Which of 10 crystals of space group I4mm that contain chlorine has an effective electron mass of 0.44 mₑ, within 0.03 mₑ? Each candidate is calculated in turn. The calculations use r2SCAN in VASP. Each candidate already has a calculated band gap. The values are as follows.

```
candidate	band gap (eV)
LuYCl5F	4.49
Cs2InAgClF5	2.50
Rb2KAsClF5	4.86
Rb2SnI4BrCl	0.76
Cs2SiCl5F	4.32
Cs2SnBr5Cl	1.91
Cs2SnPbBrCl5	1.57
Cs2SnI4BrCl	0.76
Rb2KAsCl5F	3.77
K2SnI4BrCl	0.80
```

Among crystals of space group I4mm that contain chlorine, a larger band gap mostly goes with a larger effective electron mass. Earlier results show this. The choice of candidate follows from it. The opening candidate is LuYCl5F, with a result of 0.69 mₑ. This lies above the target. The search moves to a smaller band gap. The candidate is Rb2KAsCl5F (3.77 eV), and it gives 0.99 mₑ. With Rb2KAsCl5F, the result drifted away from the target. So the band gap is only a rough guide. The search goes on. To bring the value down, Cs2SnPbBrCl5 was calculated next, its band gap being 1.57 eV and thus smaller. The result was 0.27 mₑ. The last two results suggest, on a straight line, a band gap of about 2.09 eV. The nearest candidate still open is Cs2SnBr5Cl (1.91 eV). Its result is 0.44 mₑ. The match is found. The search ends here, after four runs.